This search finds the strain along [110] under uniaxial stress for which the mean nearest-neighbour distance of SrHfO3 (I4/mcm) equals 2.1779 Å within 0.0006 Å. Calculations: PET-MAD-S 1.6, UPET 0.3.1. Calculations exist for -1.5, -0.75, 0, +0.75 and +1.5 % and for no other settings.

At 0 %, the first run gives 2.1815 Å. So far the result is too high. We know that stretching a crystal usually moves its atoms apart. This points to -1.5 %, which gives 2.1726 Å. From the last two runs, a straight line hits the target at roughly -0.61 %. At -0.75 %, the closest setting, the result is 2.1776 Å. This is within the tolerance, so the search ends.